# Ge2N2O (Cmc2_1): finding the share of Ge replaced by Si that gives a target lattice parameter c

This section finds the share of Ge replaced by Si that gives Ge2N2O (Cmc2_1) a lattice parameter c of 4.87 Å, within 0.01 Å. All runs used PBEsol as implemented in CP2K. Only 0, 25, 50, 75 and 100 % are available as settings for the runs.

Starting at 25 %, we obtain 5.08 Å. Too high. The next run, at 0 %, shows which way to go: it gives 5.16 Å. A straight line through the last two runs reaches the target at about 91 %. The nearest available setting is 100 %, which gives 4.88 Å. The result is close enough to 4.87 Å, so no further runs were needed.

The table summarizes the runs described above in chronological order.

| share replaced (%) | c (Å) |
|---|---|
| 25 | 5.08 |
| 0 | 5.16 |
| 100 | 4.88 |